At which pressure does the density of Zn2PH (P-6m2) reach 4.531 g/cm³, within 0.020 g/cm³? Calculations with r2SCAN in VASP can answer this. Runs were possible at a fixed set of settings only. These were 0, 2, 4 and 6 GPa.

We start at 0 GPa. The result is 4.220 g/cm³.

It is known that pressure raises the density. With the value too low, the search turns to 4 GPa. The result there is 4.433 g/cm³.

A linear estimate from the last two results points to about 5.8 GPa. We run the closest setting, 6 GPa, and get 4.529 g/cm³.

The target is reached, and the search ends after three runs.